We look for the strain along [0001] under uniaxial stress that brings the maximum zone-centre phonon frequency without LO shift of CoSe (NiAs type) to 251.66 cm⁻¹. A deviation of 2.00 cm⁻¹ is allowed. The method is PET-OMat-S, in UPET 0.3.1. Runs are possible only at -3.6, -2.4, -1.2 and 0 %.

The calculation at -3.6 % comes first. It gives 268.99 cm⁻¹. The first run sat at an end of the range. Its value was too high. So only the settings on one side are left. We try -1.2 % next and get 238.20 cm⁻¹. The last two runs give a straight line. It reaches the target at about -2.2 %. We run at -2.4 %, the nearest setting, and get 252.77 cm⁻¹. This is within the tolerance of the target value. We stop here after three runs.